Aim: find the pressure at which AuBiCl4 (Cmmm) has a lattice parameter a of 8.5590 Å, within 0.0100 Å. Calculations with revPBE+D3(BJ) in CP2K 2026.2. The calculations can be done at 0, 1.5, 3 and 6 GPa and at no other settings.

The first calculation, at 0 GPa, yields 8.7957 Å. Current value: too high. Since pressure usually shortens the lattice parameters, the next setting is 1.5 GPa. Result: 8.7257 Å. From a linear estimate through the last two points, the target lies at about 5.1 GPa. The nearest setting available is 6 GPa, which gives 8.5562 Å. The target was 8.5590 Å, and this result is within tolerance. Done.